### Matching a required minimum direct gap within a set of crystals that contain cadmium

I ask which of 9 crystals that contain cadmium has a minimum direct gap of 1.88 eV, within 0.20 eV, and calculate the minimum direct gap one candidate at a time with GLLB-SC in GPAW 26.7.0. All structures were relaxed with PBEsol prior to the calculations reported here.

I use the known mean atomic mass of the candidates, given below, to guide the search.

| candidate | structure | mean atomic mass (u) |
|---|---|---|
| Cd7HgTe8 | Cm | 125.5 |
| Zn5CdTe5Se | P3m1 | 96.4 |
| ZnCd2Se3 | P3m1 | 87.9 |
| SrCd2As2 | P-3m1 | 92.5 |
| Be3CdF8 | C2/m | 24.3 |
| CsCdBr3 | P6_3/mmc | 97.0 |
| CdZnS2 | R3m | 60.5 |
| CdTe | zinc blende | 120.0 |
| MgCdSe2 | P-4m2 | 73.7 |

Earlier results for crystals that contain cadmium show that those with a higher mean atomic mass mostly have a smaller minimum direct gap. I use this trend to guide the choice of the next candidate.

For the first candidate, Zn5CdTe5Se, the calculation gives 1.03 eV.

The result falls short of the target. I therefore choose ZnCd2Se3, whose mean atomic mass is lower at 87.9 u, and obtain 1.52 eV.

The last two results, joined by a straight line, place the target at a mean atomic mass of roughly 81.7 u. I take MgCdSe2, whose mean atomic mass of 73.7 u is closest, and obtain 2.97 eV.

I stopped the search once no untried candidate remained with mean atomic mass between 73.7 u and 87.9 u, the range implied by my results and by the search rule. In total I made three runs. The closest I came was ZnCd2Se3's 1.52 eV.